GaSb (zinc blende): solving for the pressure at a given change in volume per atom

Find the pressure for which the change in volume per atom of GaSb (zinc blende) is -5.229 %, to within 0.600 %. The change in volume per atom comes from PBEsol calculations in Quantum ESPRESSO. The available settings are 2, 4, 6 and 8 GPa. There are no runs at any other setting.

The first run is at 6 GPa and gives -8.765 %. Too low, and one run alone gives no direction. At 8 GPa the result is -10.955 %. On a straight line through the last two results, the target sits at about 2.8 GPa. At 2 GPa, the nearest setting, we get -3.408 %. A straight line through the last two runs reaches the target at about 3.4 GPa. The nearest available setting is 4 GPa, which gives -6.281 %. The results for 2 GPa and 4 GPa, two neighbouring settings, lie on either side of -5.229 %. Neither is within the tolerance. Closest is 4 GPa, at -6.281 %. Joining the two results with a straight line, the target is reached at about 3.3 GPa.

The table below repeats each run from the text above, in chronological order.

| pressure (GPa) | change in volume (%) |
|---|---|
| 6 | -8.765 |
| 8 | -10.955 |
| 2 | -3.408 |
| 4 | -6.281 |